The question is which biaxial strain in the (0001) plane brings the mean nearest-neighbour distance of CaAlSiH (P3m1) to 2.089 Å, within 0.001 Å. It is answered with PET-OMAD-S in UPET 0.3.1. The data set covers -3, -2, -1 and 0 % and no other settings.

We start at −3 %. This gives 2.060 Å. Because stretching a crystal usually moves its atoms apart, a value that is too low calls for a move to −1 %. The run with −1 % gives 2.079 Å. By a straight line through the last two points, the target lies at about +0.1 %. Nearest setting: 0 %. Result: 2.089 Å. This matches the target of 2.089 Å within the tolerance. The search stops after three runs.